Dependence of the density of YSc2N3 (P-3m1) on biaxial strain in the (0001) plane, with a search for a set value

At which biaxial strain in the (0001) plane the density of YSc2N3 (P-3m1) reaches 4.97 g/cm³, within 0.01 g/cm³, is determined below by a series of PBEsol calculations in VASP. The available runs are restricted to the settings -0.5, 0, +0.5 and +1 %.

The first run, at 0 %, gives 5.01 g/cm³. As the current value is too high and stretching a crystal usually lowers its density, the search moves to +0.5 %. The result there is 4.97 g/cm³. This lies within the tolerance, and the search is complete after two runs.